Tuning the volume per atom of YCuO2 (P6_3/mmc) by biaxial strain in the (0001) plane

Which biaxial strain in the (0001) plane gives YCuO2 (P6_3/mmc) a volume per atom of 15.11 Å³, within 0.02 Å³? Runs with r2SCAN+rVV10 in the unnamed plane-wave code are used to find it. Runs are available only at -1, -0.5, 0, +0.5 and +1 %.

Starting at -0.5 %, the calculation gives 15.07 Å³.

The last result was too low. The next setting was chosen on the side indicated by a known effect. That effect is that stretching a crystal usually gives it more volume. With 0 %, the value is 15.17 Å³.

No available setting reaches 15.11 Å³ within the tolerance. The bracketing neighbours are -0.5 % and 0 %. The closest result is 15.07 Å³, from -0.5 %. A straight line through both results crosses the target at roughly -0.30 %.